### Finding the pressure that gives SrZrAl2O6 (R32) the wanted lattice parameter a

Which pressure gives SrZrAl2O6 (R32) a lattice parameter a of 5.2036 Å, within 0.0040 Å? Calculations with rigid-ion Morse in LAMMPS 22 Jul 2025 settle this. Only 0, 3, 6 and 12 GPa are available as settings for the runs.

At 0 GPa, the first calculation yields 5.2862 Å.

So far the result is too high. We know that pressure usually shortens the lattice parameters, so the next run uses 3 GPa and gives 5.2638 Å.

From the last two runs, a linear estimate gives about 11.1 GPa. The nearest setting we can use is 12 GPa, and it gives 5.2051 Å.

This meets the target of 5.2036 Å within the tolerance, which ends the search after three runs.